**Target electron affinity among films with (010) faces**

Which of 12 films with (010) faces has an electron affinity of 3.45 eV, within 0.05 eV? The electron affinity is calculated with r2SCAN in the unnamed plane-wave code, one candidate at a time. Structures: relaxed with PBEsol before these calculations.

Each candidate's band gap, taken from earlier calculations, is listed below.

```json
[
  {"candidate": "NbAlO4(010)", "crystal structure": "Pnc2", "film": "9.2 Å", "band gap (eV)": 3.3},
  {"candidate": "Zn2SeS(010)", "crystal structure": "Cm", "film": "9.7 Å", "band gap (eV)": 2.7},
  {"candidate": "GaInAsP(010)", "crystal structure": "Cm", "film": "10.2 Å", "band gap (eV)": 1.2},
  {"candidate": "RbCuBr3(010)", "crystal structure": "Pbcn", "film": "12.2 Å", "band gap (eV)": 0.6},
  {"candidate": "SrCaCd4Sb4(010)", "crystal structure": "C2/m", "film": "4.7 Å", "band gap (eV)": 1.6},
  {"candidate": "AlGa4InAs2P4(010)", "crystal structure": "Cm", "film": "17.8 Å", "band gap (eV)": 1.1},
  {"candidate": "HfTiSe4(010)", "crystal structure": "Pc", "film": "19.4 Å", "band gap (eV)": 0.5},
  {"candidate": "Ga3InSbAs3(010)", "crystal structure": "Cm", "film": "10.4 Å", "band gap (eV)": 0.9},
  {"candidate": "SrTaNO2(010)", "crystal structure": "Pmc2_1", "film": "23.0 Å", "band gap (eV)": 1.8},
  {"candidate": "HfTiO4(010)", "crystal structure": "Pc", "film": "9.9 Å", "band gap (eV)": 3.5},
  {"candidate": "Ta2O5(010)", "crystal structure": "Pmmn", "film": "6.5 Å", "band gap (eV)": 2.4},
  {"candidate": "Si5Ge3C2(010)", "crystal structure": "Cm", "film": "7.1 Å", "band gap (eV)": 0.3}
]
```

In earlier results for films with (010) faces, band gaps and electron affinities mostly move in opposite directions, a larger band gap going with a smaller electron affinity. This guides the choice.

RbCuBr3(010) comes first and yields 4.79 eV. Too high, hence Zn2SeS(010), with band gap 2.7 eV, which is larger. It gives 3.43 eV. This crystal is therefore the answer, found after two runs.